The question is at which pressure the mean nearest-neighbour distance of CaAl2 (cubic Laves) reaches 2.936 Å, within 0.002 Å. It is answered by calculations with PBEsol in Quantum ESPRESSO 7.5. At settings other than 0, 0.5, 1 and 2 GPa, no runs could be done.

A first run is made at 1 GPa. It gives 2.951 Å.

It is known that pressure usually brings the atoms closer together. With the current value too high, the search therefore moves to 2 GPa, where the result is 2.936 Å.

Since this value satisfies the tolerance, the search terminates after two runs.